This memo sets out a search among 14 crystals that contain magnesium for a Debye temperature of 301.42 K within 20.00 K, calculating one candidate at a time with SevenNet-0 in SevenNet.

For guidance, the mean atomic mass of each candidate, already known, is tabulated below.

\begin{tabular}{lr}
\hline
candidate & mean atomic mass (u) \\
\hline
Mg2Al3InO8 (Cm) & 26.6 \\
Mg6ZnSe7 (R-3m) & 54.6 \\
Mg4ZnNi3O8 (P-6m2) & 29.2 \\
Mg2SeS (P-4m2) & 39.9 \\
MgCu3O4 (Cm) & 34.9 \\
Mg4OF6 (P4\_2/nmc) & 20.7 \\
MgCd3Te2Se2 (P3m1) & 96.8 \\
MgBeO2 (P3m1) & 16.3 \\
MgHfCdGeO6 (R3) & 48.4 \\
MgZn3Cd2O6 (P31m) & 45.1 \\
MgZnIn4S8 (F-43m) & 57.5 \\
Mg5CuO6 (Cm) & 23.4 \\
MgZn3Cd2O6 (R3) & 45.1 \\
MgAg2GeSe2S2 (Fmm2) & 66.8 \\
\hline
\end{tabular}

In crystals that contain magnesium, earlier calculations show the Debye temperature tending to be lower when the mean atomic mass is higher. Candidates are chosen with this in mind. The first candidate is Mg4OF6, with a Debye temperature of 497.89 K. The value exceeds the target. We therefore moved to MgHfCdGeO6, whose mean atomic mass is higher at 48.4 u, and obtained 494.88 K. Being too high, this points towards a higher mean atomic mass. The candidate MgAg2GeSe2S2, with a mean atomic mass of 66.8 u, gives 184.14 K. The straight line through the two latest results meets the target at a mean atomic mass of about 59.9 u. Among the remaining crystals MgZnIn4S8, with 57.5 u, is closest, and its result is 251.97 K. The last two results, joined by a straight line, point to a mean atomic mass of about 50.7 u. Mg6ZnSe7, with 54.6 u, is the closest remaining candidate and gives 303.91 K. That identifies the crystal sought. The search is complete after five runs.